## Searching crystals of four elements for a given effective hole mass

The target is an effective hole mass of 0.34 mₑ, with a tolerance of 0.03 mₑ, among 8 crystals of four elements. Each candidate is calculated separately with PBE in Quantum ESPRESSO 7.5. The crystal structures were relaxed with PBEsol beforehand, and these calculations use those geometries. Earlier calculations already provide the minimum direct gap of all candidates:

```
candidate   structure  minimum direct gap (eV)
AlIn2SbP2        Imm2                    0.338
LuYAl2O6        I-42m                    3.881
SiGe3Sn2N8         Cm                    1.183
AlGaIn2Te6         P1                    0.644
YGa2InO6        P-3m1                    2.290
Al2GaInS6       P-3m1                    1.066
HfTiPb2O6        P4mm                    2.872
SiGeSn2O6          R3                    3.086
```

Earlier results for crystals of four elements show that those with a larger minimum direct gap mostly have a larger effective hole mass. That guides the choice of the next candidate. For SiGe3Sn2N8, the first candidate, the result is 0.86 mₑ. To bring the value down, the next candidate has a smaller minimum direct gap: AlIn2SbP2 (0.338 eV). The result is 0.11 mₑ. Linearly, the last two results point to a minimum direct gap near 0.597 eV. The next candidate is AlGaIn2Te6, whose minimum direct gap of 0.644 eV is nearest, and it gives 0.32 mₑ. This is close enough to 0.34 mₑ, and the search ends here after three runs.